## Matching a wanted electron affinity among films that contain tin

Which of 9 films that contain tin has an electron affinity of 4.40 eV, within 0.07 eV? To answer this, the candidates are calculated one at a time with PBE in GPAW. For each candidate, the mean nearest-neighbour distance is already known from earlier calculations. The following table gives these values.

| candidate | crystal structure | film | mean nearest-neighbour distance (Å) |
|---|---|---|---|
| TiSnS4(110) | Imma | 7.6 Å | 2.402 |
| SnS(010) | Pnma | 8.1 Å | 2.561 |
| Si2SnO6(001) | C2/c | 10.2 Å | 1.702 |
| PtSnSe(001) | P2_13 | 12.7 Å | 2.548 |
| ZnSnAsP(010) | Cc | 8.2 Å | 2.440 |
| ZnSnN2(11-20) | R3m | 6.8 Å | 1.994 |
| GeSnTeS(010) | Cm | 8.4 Å | 2.620 |
| ZnSnAs2(11-20) | P3m1 | 8.4 Å | 2.515 |
| GeSnO4(001) | P2/c | 5.1 Å | 1.819 |

For films that contain tin, a larger mean nearest-neighbour distance mostly goes with a smaller electron affinity. The search uses this as a guide.

1. GeSnO4(001) is the first candidate. Its electron affinity is 5.83 eV.
2. The value is too high. So the search moves to a larger mean nearest-neighbour distance. The next candidate is ZnSnAs2(11-20) (2.515 Å), which gives 4.40 eV.

That matches the target. No further crystal needs to be checked.